We want the strain along [0001] under uniaxial stress at which TiRuO3 (R3c) has a minimum direct gap of 0.459 eV. A tolerance of 0.010 eV is allowed. The runs use PBE in CP2K 2026.2. The crystal structures were relaxed beforehand with r2SCAN. Runs are possible only at -1, 0, +1 and +2 %.

At +2 %, the first run gives 0.335 eV.

As the first run was made at an end of the range and fell short, there is just one direction left to explore. Trying +1 % gives 0.392 eV.

From the last two runs, a linear estimate gives about -0.2 %. The closest setting we can use is 0 %. This gives 0.459 eV.

Result: 0 %, with 0.459 eV. That meets the target. Runs used: three runs.

The table sums up the runs. The rows follow the order of calculation.

```
strain (%),minimum direct gap (eV)
2,0.335
1,0.392
0,0.459
```